We look for the biaxial strain in the (001) plane at which Mg3CdO4 (Pm-3m) has a minimum direct gap of 4.82 eV. A deviation of up to 0.01 eV is accepted. Each run is a GLLB-SC calculation with GPAW 26.7.0. We did not relax the structures again here. They had already been relaxed with PBEsol. The list of possible settings is fixed: -2, -1, 0, +1 and +2 %. Runs at other settings are not possible.

We start at -2 %. The result is 4.86 eV. The opening run used one end of the settings. Its value is above what we want. Only the settings on one side can help now. With -1 %, the result is 4.82 eV. The result falls within the tolerance. The search is done, with two runs in total.